### Finding the share of Ge replaced by Si that gives GeC (rock salt) a target mean nearest-neighbour distance

The question is which share of Ge replaced by Si gives GeC (rock salt) a mean nearest-neighbour distance of 2.03 Å, within 0.01 Å. Runs at several settings with PBE in VASP answer it. For reference, the available settings are 0, 25, 50, 75 and 100 %, and no others.

We begin at 25 %, which gives 2.15 Å. This is too high. One run does not show which way to go, so a second run is made at 0 %. It gives 2.19 Å.

A linear estimate from the last two runs puts the target near 100 %. The closest setting that can be used is 100 %, and it gives 2.03 Å. That is close enough to the target of 2.03 Å, and the search stops here.